Which pressure brings the minimum direct gap of TiWO5 (I4mm) to 0.798 eV, within 0.005 eV? Calculations with PW91 in GPAW can answer this. The geometries used here come from an earlier relaxation with LDA. No settings other than 0, 1.5, 3 and 6 GPa can be used for the runs.

At 0 GPa, the calculation gives 0.760 eV. Since the starting point was an extreme setting and the result was too low, the search can only move in one direction. The next candidate is 1.5 GPa, and it yields 0.783 eV. A straight line through the last two runs reaches the target at about 2.5 GPa. The nearest available setting is 3 GPa, which gave 0.808 eV. The search ends without a suitable setting. The target of 0.798 eV lies between the results for 1.5 GPa and 3 GPa, which are neighbouring settings, but neither result falls within the tolerance. The closer of the two is 3 GPa, with 0.808 eV. A linear interpolation between the two results reaches the target at roughly 2.4 GPa.